**Search for the biaxial strain in the (001) plane that gives V3Ge (Pm-3n) a target volume per atom**

At which biaxial strain in the (001) plane does V3Ge (Pm-3n) have a volume per atom of 12.85 Å³? A deviation of up to 0.03 Å³ is accepted. The search uses PET-OMat-S calculations run in UPET 0.3.1. Only the settings -4.5, -3, -1.5 and 0 % are available for runs.

The search starts at 0 %. The result is 13.51 Å³.
The current value is too high. It is known that stretching a crystal usually gives it more volume. The next setting is chosen on that basis. The run uses -3 %. It gives 13.12 Å³.
A linear estimate from the last two runs gives about -5.1 %. The closest setting available is -4.5 %. The run there gives 12.86 Å³.
This value is within the tolerance around the target of 12.85 Å³. The search is complete after three runs.